## Locating the strain along [001] under uniaxial stress at which Ti4CN3 (Cmmm) reaches the wanted volume per atom

At which strain along [001] under uniaxial stress does the volume per atom of Ti4CN3 (Cmmm) come to 9.400 Å³, within 0.006 Å³? We answer this with GFN1-xTB runs in tblite 0.8.0. We can run the calculations only at -0.8, 0, +0.8 and +1.6 %.

The run at 0 % gives 9.354 Å³. So far the value is too low, and stretching a crystal usually gives it more volume. This points to +0.8 % as the next setting. It gives 9.385 Å³. The trend is right but the step too small. We push on to +1.6 % and obtain 9.414 Å³. The available settings offer no match. +0.8 % and +1.6 % are neighbours whose results enclose 9.400 Å³, and both miss it by more than the tolerance. The nearest is +1.6 %, which gives 9.414 Å³, and a straight line between the results crosses the target near +1.21 %.

Below, every run from this note appears in the order of execution.

\begin{tabular}{lr}
\hline
strain (\%) & volume per atom (Å³) \\
\hline
0 & 9.354 \\
0.8 & 9.385 \\
1.6 & 9.414 \\
\hline
\end{tabular}